The aim was to find, among 11 crystals of the Cu3Au type, a crystal with a Young's modulus of 341 GPa within 10 GPa. Calculations used PET-OMAD-S in UPET, one candidate after another. Earlier calculations give the mean nearest-neighbour distance of every candidate. These values are listed below.

| candidate | mean nearest-neighbour distance (Å) |
|---|---|
| LuGa3 | 2.932 |
| Cu3Au | 2.624 |
| LiPd3 | 2.697 |
| RhRu3 | 2.664 |
| Sn3Pb | 3.380 |
| PdRh3 | 2.688 |
| Ni3Sn | 2.600 |
| LiAu3 | 2.815 |
| Ti3Hg | 2.882 |
| Al3Ag | 2.848 |
| Mg3Sn | 3.134 |

Earlier results for crystals of the Cu3Au type show that those with a larger mean nearest-neighbour distance mostly have a lower Young's modulus. We used this to guide the choice.

For RhRu3, the first candidate, the Young's modulus is 513 GPa.

The result exceeds the target. LuGa3, with its larger mean nearest-neighbour distance of 2.932 Å, gives 87 GPa.

The linear estimate for the mean nearest-neighbour distance is 2.772 Å. Among those left, LiAu3 is closest, at 2.815 Å. Its value is 112 GPa.

To raise the result, we chose PdRh3, whose mean nearest-neighbour distance is smaller (2.688 Å). This gives 339 GPa.

The result lies within the tolerance. This crystal is the one sought for a target of 341 GPa, found after four runs.